Finding the pressure that gives Ti2Al5Ni (P2) a chosen lattice parameter a

Using MACE-MPA-0 in MACE, we look for the pressure that brings the lattice parameter a of Ti2Al5Ni (P2) to 4.60 Å, within 0.01 Å. The runs are restricted to 0, 4, 8 and 16 GPa. No other settings can be used.

At 0 GPa, the first value obtained is 4.80 Å. As pressure usually shortens the lattice parameters, and the result so far is too high, 8 GPa is tried next. It yields 4.69 Å. From a straight line through the last two runs, the target should lie near 14.5 GPa. A run at 16 GPa, the nearest setting on offer, gives 4.60 Å. That is within the tolerance, and the search is complete.